Calculations with PBEsol in Quantum ESPRESSO are used to find at which strain along [0001] under uniaxial stress the volume per atom of TiNi9Mo2 (R3m) comes to 11.45 Å³, within 0.01 Å³. The available settings are -1, -0.5, 0, +0.5 and +1 %. No other settings can be run.

The first run, at 0 %, gives 11.42 Å³.

The value so far is too low. Since stretching a crystal usually gives it more volume, the next setting is +1 %. It gives 11.48 Å³.

From a straight line through the last two points, the target lies at about +0.50 %. The run at +0.5 % gives 11.45 Å³.

This lies within the tolerance. The search stops here, after three runs.